We seek, among 15 crystals that contain aluminium, one with an effective electron mass of 0.13 mₑ (tolerance 0.02 mₑ). Candidates are calculated one by one with SCAN in VASP. The geometries used here come from relaxations with r2SCAN.

Earlier calculations give the minimum direct gap of each candidate, listed below.

```
candidate    structure  minimum direct gap (eV)
Al4CdAs4S          R3m                     1.98
Y2Sc3Al3N8          Cm                     1.62
Al4Sb3As           R3m                     0.73
Al2HgS4            I-4                     2.52
Al2In4SbAs5         Cm                     0.40
Al4CdAs4Se         R3m                     1.97
Al4CdAs4Te         R3m                     1.10
Al4As3P           Pmm2                     1.73
AlGa2InO6           R3                     3.52
Sc4AlN5           R-3m                     1.71
Sc2AlGaO6        P-6m2                     3.97
AlGa2In3P6          Cm                     1.31
Zn3AlInO6          R3m                     0.97
MgAl2SnO6          R32                     2.22
Al3InSb3As          Cm                     0.56
```

Earlier results suggest that, for crystals that contain aluminium, a larger minimum direct gap usually comes with a larger effective electron mass, so we choose accordingly. Candidate 1 is Sc4AlN5, with an effective electron mass of 0.29 mₑ. Above target, so the next candidate has a smaller minimum direct gap. This is Al3InSb3As, at 0.56 eV, giving 0.10 mₑ. The linear estimate for the minimum direct gap is about 0.74 eV. The nearest candidate left is Al4Sb3As (0.73 eV), giving 0.13 mₑ. This is the crystal we were looking for, so the search ends here.